I looked for a crystal among 12 crystals of space group R3m whose minimum optical phonon frequency is 119 cm⁻¹, allowing 6 cm⁻¹ either way, using PBEsol in VASP 6.6.1 on one candidate at a time.

I list the volume per atom of each candidate here, as known from earlier calculations.

| candidate | volume per atom (Å³) |
|---|---|
| HfSnO3 | 14.066 |
| YGaN2 | 14.588 |
| CdSnBiP | 30.659 |
| WMoN | 11.860 |
| Na2Li2SeS | 20.729 |
| Zn4CdSe2S3 | 21.568 |
| NaLiBrCl | 20.886 |
| AlGa4Sb2As3 | 25.159 |
| Al5SbAs4 | 24.134 |
| VMoC | 11.500 |
| Ga3In2SbAs4 | 26.094 |
| HfSiCN | 9.916 |

Among crystals of space group R3m, a larger volume per atom has mostly gone with a lower minimum optical phonon frequency in earlier results, so I let that guide which candidate to try.

The first run, on AlGa4Sb2As3, gives 35 cm⁻¹. The value falls short, so the next candidate is YGaN2, with the smaller volume per atom of 14.588 Å³. I get 96 cm⁻¹. The last two results define a straight line that reaches the target at a volume per atom of about 10.602 Å³. Of the candidates not yet calculated, HfSiCN (9.916 Å³) is closest, and its result is 177 cm⁻¹. Drawing a straight line through the two most recent results, the target corresponds to a volume per atom of roughly 13.261 Å³. Of the candidates left, HfSnO3 (14.066 Å³) is nearest, and its result is 120 cm⁻¹. The result is close enough to 119 cm⁻¹, which makes this the crystal I was after.